**Finding the biaxial strain in the (0001) plane that gives MgZnO2 (P3m1) a chosen mean nearest-neighbour distance**

For MgZnO2 (P3m1) I look for the biaxial strain in the (0001) plane at which the mean nearest-neighbour distance comes to 2.005 Å, within 0.002 Å, using PBE calculations in the unnamed plane-wave code. For this question I work with the settings -1.5, 0, +1.5 and +3 % only, because those are the ones at which a run can be done.

My first calculation is at +3 %. It gives 2.017 Å.

Since the value is too high and stretching a crystal usually moves its atoms apart, I shift to 0 %. The result there is 1.995 Å.

From a straight line through the two latest points I estimate about +1.4 %. So I run at +1.5 %, the nearest setting available, and find 2.006 Å.

This is close enough to the target of 2.005 Å, and the search ends after three runs.